For MgCdSnO3 (P4mm), the pressure is varied until the mean nearest-neighbour distance reaches 2.116 Å within 0.001 Å. Each run is a PBE+D3(BJ) calculation in VASP. Results are available for 0, 2, 4 and 6 GPa, and nowhere in between.

First, at 4 GPa: 2.109 Å. It is known that pressure usually brings the atoms closer together. With the current value too low, the next setting is 2 GPa, and it gives 2.117 Å. This is within the tolerance, so the search ends here. Interpolated between the runs, 2.25 GPa is roughly where exactly 2.116 Å would be reached.